### Which of the point defects in crystals that contain germanium has the wanted maximum gap near the Fermi level

Among 14 point defects in crystals that contain germanium, the aim is one with a maximum gap near the Fermi level of 1.36 eV, within 0.04 eV. Candidates are calculated one after another with PBEsol in CP2K. Earlier calculations already give the distance to the site's neighbours of every candidate. They are listed below.

| candidate | crystal structure | defect | mean distance to neighbours (Å) |
|---|---|---|---|
| BaGeB2O6 | R-3 | 25% Al | 1.7831 |
| Si7GeC8 | P3m1 | 14.3% Ga | 2.0019 |
| ZrSiGeSnO8 | Pm | 12.5% N | 2.0174 |
| Ge | P4_32_12 | Si-doped, cell of 24 atoms | 2.4667 |
| SiGe | Imm2 | 10% S | 2.8548 |
| GePbTeS | R3m | Bi-doped, cell of 28 atoms | 2.8345 |
| Ca2Ge | Pnma | 25% As | 3.2299 |
| Si5Ge | Imm2 | 20% As | 2.4381 |
| Ge3N4 | P6_3/m | 6.25% O | 1.9502 |
| Si7Ge | P-4m2 | B-doped, −3% biaxial strain in the (001) plane, cell of 32 atoms | 2.0640 |
| GeTe | – | 5.56% Sb, sheet | 3.0172 |
| CsGeI3 | R3m | 16.7% S | 2.3565 |
| Si11Ge | P-4m2 | 4.55% Al | 2.4472 |
| Ge4Se3S | – | I-doped, sheet, cell of 32 atoms | 3.0600 |

The choice of candidates rests on earlier results for point defects in crystals that contain germanium: those with a larger distance to the site's neighbours mostly have a smaller maximum gap near the Fermi level.

First candidate: I-doped Ge4Se3S, giving 0.33 eV.

Below the target. CsGeI3 with 16.7% S has a smaller distance to the site's neighbours, 2.3565 Å, and gives 0.59 eV.

The value is too low, so a smaller distance to the site's neighbours is needed. BaGeB2O6 with 25% Al, at 1.7831 Å, gives 2.93 eV.

The linear estimate from the last two results is a distance to the site's neighbours of about 2.1678 Å. The closest remaining candidate is B-doped Si7Ge, at 2.0640 Å, giving 0.28 eV.

A straight line through the last two results puts the target at a distance to the site's neighbours of about 1.9495 Å. Of those left, Ge3N4 with 6.25% O comes nearest (1.9502 Å), and it gives 1.34 eV.

That meets the target of 1.36 eV, and the search stops after five runs.